## Which of the crystals that contain strontium has the wanted formation energy

Which of 9 crystals that contain strontium has a formation energy of -0.707 eV/atom, within 0.100 eV/atom? The formation energy is calculated for one candidate at a time, with PBEsol in VASP 6.6.1. The table below gives the mean atomic mass of each candidate, which is already known.

| candidate | structure | mean atomic mass (u) |
|---|---|---|
| Sr2MgSn2O7 | P-42_1m | 45.75 |
| Sr3Pt2O7 | C2/m | 63.75 |
| SrZrO3 | cubic perovskite | 45.37 |
| SrCaCd4Sb4 | C2/m | 106.44 |
| SrZrO3 | R-3c | 45.37 |
| BaSrBi5Sb | P4/mmm | 173.95 |
| SrSiP | R3 | 48.89 |
| BaSrHf2O6 | Cmmm | 67.79 |
| BaSrAu10 | P6/mmm | 182.89 |

Among crystals that contain strontium, a higher mean atomic mass mostly goes with a higher formation energy. This follows from earlier results and guides the search. First, SrSiP is calculated. The result is -0.482 eV/atom. Too high. A crystal with a lower mean atomic mass is next. SrZrO3 (cubic perovskite) has 45.37 u and gives -3.362 eV/atom. This is under the target. Next is Sr2MgSn2O7, with a higher mean atomic mass of 45.75 u. The result is -2.227 eV/atom. This search closes without a result. The target is -0.707 eV/atom. The results so far place the wanted mean atomic mass between 45.75 u and 48.89 u. No untried candidate has a value there. The best result was -0.482 eV/atom, for SrSiP.